This search concerns Li2TaNbO6 (R-3): which biaxial strain in the (0001) plane brings its mean nearest-neighbour distance to 2.003 Å, within 0.001 Å? Each run is a calculation with PBEsol in VASP 6.6.1. Calculations are possible at 0, +0.8, +1.6 and +2.4 % and at no other settings.

A first run is made at 0 %. It gives 1.982 Å. The value obtained is too low. Physically, stretching a crystal usually moves its atoms apart. The search accordingly proceeds to +0.8 %, with a result of 1.989 Å. A linear estimate through the two latest runs gives about +2.40 %. The run at the nearest setting, +2.4 %, yields 2.003 Å. This value meets the tolerance, and no further runs are needed.

All runs described above are listed below in the order in which they were made.

```
strain (%)  mean nearest-neighbour distance (Å)
0                                         1.982
0.8                                       1.989
2.4                                       2.003
```